Sought among 17 crystals that contain indium: an electronic permittivity of 9.2, within 0.3. Candidates are calculated one at a time with PBEsol in VASP.

Earlier calculations give the band gap of each candidate:

```
candidate,structure,band gap (eV)
Al2InN3,Immm,2.5
YScAlInO6,R3,3.4
In2SiF6,Fm-3m,3.6
Sc2GaInO6,P-3m1,2.1
Lu2InN3,P-3m1,1.1
Sc2InCu3O6,C2/m,1.8
LuScAlInO6,R3,3.5
Ga2In2SeS3,Pm,1.1
Sc3InO6,Cm,3.5
ScGaIn2N4,P-42m,1.3
AlInO3,P6_3/mmc,2.3
AlInF6,R-3,5.2
Li2GaInTe4,I-4,1.6
InGaZnO4,Imma,1.6
Al3In2B3N8,Pm,1.9
La2AlInO6,R-3,4.1
Sc2AlInN4,Cm,1.2
```

The search is guided by earlier results for crystals that contain indium: where the band gap is larger, the electronic permittivity is mostly lower.

For In2SiF6, the first candidate, electronic permittivity is 3.0. Since the target is undershot, the next candidate is Lu2InN3, whose band gap is smaller at 1.1 eV, and it returns 9.4. This crystal is the one looked for, and the search ends here.